Which of 11 crystals that contain indium has a volume per atom of 12.179 Å³, within 0.700 Å³? Candidates were calculated one after another with PET-MAD-S 1.6 in UPET. Already known for all candidates, the mean atomic mass is shown below.

| candidate | structure | mean atomic mass (u) |
|---|---|---|
| In2SbAs | Cm | 107 |
| InTe | rock salt | 121 |
| InBP2 | P-4m2 | 47 |
| AlGaInAs2P | Pm | 65 |
| In2WO6 | P4_2/mnm | 57 |
| InWAs3 | R-3c | 105 |
| InN | NiAs type | 64 |
| InAu3Pd4 | P-3m1 | 141 |
| AlIn3N4 | Pm | 53 |
| In2MoO6 | P4_2/mnm | 47 |
| Ta2InC | P6_3/mmc | 122 |

In earlier results for crystals that contain indium, those with a higher mean atomic mass were mostly found to have a larger volume per atom, and the candidates were selected accordingly.

With Ta2InC as the first candidate, the volume per atom is 15.546 Å³.

Being too high, the value calls for a lower mean atomic mass. For InWAs3, with 105 u, the result is 21.861 Å³.

Against the expected trend, InWAs3 moved the result further from the target. Since the mean atomic mass does not account for everything, we continued. Next, In2WO6 was chosen for its lower mean atomic mass of 57 u, since the previous value was too high. It yields 12.293 Å³.

No other candidates were needed, because this crystal meets the target of 12.179 Å³ within the tolerance.